The problem is to find the share of Se replaced by S at which the mean nearest-neighbour distance of Cd4TeSe3 (Cm) reaches 2.598 Å, within 0.003 Å. Calculations with r2SCAN in VASP 6.6.1 are used to answer it. The search is restricted to the settings at which runs can be performed, namely 0, 33.3, 66.7 and 100 %.

We begin at 33.3 %, which yields 2.629 Å. This value is too high. One run alone cannot show which way to go, so we next calculate at 100 %, with the result 2.587 Å. The runs at 33.3 % and 100 % bracket the target. A calculation at 66.7 %, between these two, gives 2.604 Å. We conclude that the target of 2.598 Å cannot be met with the available settings. It falls between the results for 66.7 % and 100 %, neighbours in the list, and both miss the tolerance. The closest result, 2.604 Å, belongs to 66.7 %. A linear fit between the two points reaches the target at about 78 %.